Our question: which of 9 crystals of space group I422 has a band gap of 4.135 eV, within 0.100 eV? We calculate the band gap for one candidate at a time, with G0W0@PBE in VASP. A note on structures. These were relaxed with PBEsol before the calculations here. Below is the known mean atomic mass of each candidate.

| candidate | mean atomic mass (u) |
|---|---|
| SrCaO4 | 32 |
| KNaAl2Te4 | 78 |
| KNaGa2Te4 | 89 |
| BaAl2Te4 | 100 |
| SrAl2Te4 | 93 |
| Al2PbTe4 | 110 |
| SrMgO4 | 29 |
| NaLiIn2Te4 | 96 |
| BaSrO4 | 48 |

Among crystals of space group I422, a higher mean atomic mass mostly goes with a smaller band gap. This guides our choice. The first candidate is NaLiIn2Te4. Its band gap comes out at 1.132 eV. With the result below the target, the search moved to SrMgO4, whose mean atomic mass is lower at 29 u, and obtained 4.672 eV. A linear estimate gives a mean atomic mass of about 39 u. We choose SrCaO4, whose mean atomic mass of 32 u is the closest remaining. The calculation gives 5.064 eV. The result for SrCaO4 moved away from the target. This goes against the rule of thumb. So the mean atomic mass is not all that counts. We carry on. Since the value exceeds the target, the next candidate should have a higher mean atomic mass. This is BaSrO4, at 48 u, which yields 4.096 eV. That does it. BaSrO4 gives 4.096 eV and meets the target of 4.135 eV, after four runs.